## Mean nearest-neighbour distance of ZrTaNbN3 (Imm2) as a function of biaxial strain in the (001) plane

The question here is at which biaxial strain in the (001) plane the mean nearest-neighbour distance of ZrTaNbN3 (Imm2) reaches 2.212 Å, within 0.002 Å. We answer it with calculations using r2SCAN in VASP. Keep in mind that runs exist for -1.2, 0, +1.2 and +2.4 % only.

A first calculation at 0 % yields 2.199 Å. We know that stretching a crystal usually moves its atoms apart. With the value too low, the next run uses +2.4 % and gives 2.217 Å. Drawing a straight line through the last two results, we expect the target at about +1.7 %. The run at +1.2 %, the nearest setting we can use, gives 2.211 Å. This meets the target within the tolerance. In total the search took three runs.